For Hf2Ti3N5 (Immm), the question is which biaxial strain in the (010) plane gives a volume per atom of 10.301 Å³, within 0.050 Å³. Calculations with PBEsol, run in VASP, are used to answer it. The data set covers the settings -1.5, 0, +1.5 and +3 % and no others.

We begin at 0 %, where the calculation gives 10.200 Å³. The value so far is too low. Since stretching a crystal usually gives it more volume, the next setting to try is +3 %, which gives 10.712 Å³. The results at 0 % and +3 % bracket the target. A run at +1.5 %, in between, gives 10.454 Å³. Here the target falls in a gap. The results for the neighbouring settings 0 % and +1.5 % lie on either side of 10.301 Å³, and neither is within the tolerance. The nearest is 0 %, which gives 10.200 Å³. A linear estimate between the two places the target at roughly +0.6 %.